### Search among crystals of two elements for a target Drude plasma energy

This section searches 11 crystals of two elements for a Drude plasma energy of 5.0 eV ± 0.2 eV. Calculations use r2SCAN in the unnamed code, one candidate at a time. Input structures: relaxed with PBEsol.

Values of the Fermi velocity, known from earlier calculations, are:

<table>
<tr><th>candidate</th><th>mean Fermi velocity (×10⁵ m/s)</th></tr>
<tr><td>InRh (CsCl type)</td><td>4.1</td></tr>
<tr><td>RbO2 (I4/mmm)</td><td>1.1</td></tr>
<tr><td>IrRu (P-3m1)</td><td>5.6</td></tr>
<tr><td>NbCu (I4_1/amd)</td><td>3.1</td></tr>
<tr><td>Ta2Ag (CdI2 type)</td><td>5.4</td></tr>
<tr><td>RbN2 (I4/mmm)</td><td>3.4</td></tr>
<tr><td>InPd (CsCl type)</td><td>11.4</td></tr>
<tr><td>InGe (CsCl type)</td><td>12.9</td></tr>
<tr><td>AgW2 (CdI2 type)</td><td>4.5</td></tr>
<tr><td>VGa2 (P6/mmm)</td><td>2.9</td></tr>
<tr><td>TiH2 (fluorite)</td><td>2.0</td></tr>
</table>

For crystals of two elements, earlier results indicate that the Drude plasma energy is mostly higher where the Fermi velocity is higher. Candidates are selected accordingly.

TiH2 is calculated first. Result: 3.0 eV. Too low. Next candidate with a higher Fermi velocity: AgW2 (4.5 ×10⁵ m/s), result 5.8 eV. Linear estimate from the last two results: Fermi velocity ≈ 3.8 ×10⁵ m/s. Nearest remaining candidate: InRh (4.1 ×10⁵ m/s), result 5.1 eV. The crystal sought has been found, after three runs.